Which of 14 crystals that contain zirconium has a maximum zone-centre phonon frequency without LO shift of 334.8 cm⁻¹, within 20.0 cm⁻¹? The maximum zone-centre phonon frequency without LO shift is calculated with LDA in CP2K, one candidate at a time.

Earlier calculations provide the volume per atom for all candidates, as shown here.

```
candidate         structure  volume per atom (Å³)
ZrTe              NiAs type                23.000
Zr2TiSnS8              P2/m                20.198
ZrSnSe4                P2/m                24.446
ZrSi2Ge2C              Imm2                18.605
ZrSnSe2S2                Pm                23.290
ZrO               rock salt                11.365
ZrS2              CdI2 type                20.912
ZrTe2             CdI2 type                28.531
ZrCr2           cubic Laves                14.120
ZrSe2             CdI2 type                23.708
ZrTiS4                P-3m1                19.085
PbZrO3     cubic perovskite                13.851
ZrC               rock salt                12.441
Zr2N2O               I4/mmm                17.173
```

Among crystals that contain zirconium, a larger volume per atom has mostly gone with a lower maximum zone-centre phonon frequency without LO shift in earlier results. The choice of the next candidate relies on this, within crystals that contain zirconium only. First candidate: ZrC, giving 451.6 cm⁻¹. The result exceeds the target. Next is Zr2N2O, whose volume per atom is larger at 17.173 Å³, and it gives 778.5 cm⁻¹. Contrary to the rule of thumb, Zr2N2O moves the result away from the target, which shows that the volume per atom is not the only factor. The search continues. The next candidate, ZrSnSe4, has a larger volume per atom of 24.446 Å³ and gives 247.8 cm⁻¹. Drawing a straight line through the last two results gives a volume per atom near 23.254 Å³. ZrSnSe2S2, with 23.290 Å³, is the closest left and gives 330.3 cm⁻¹. This matches the target of 334.8 cm⁻¹ within the tolerance, so the crystal is the one looked for.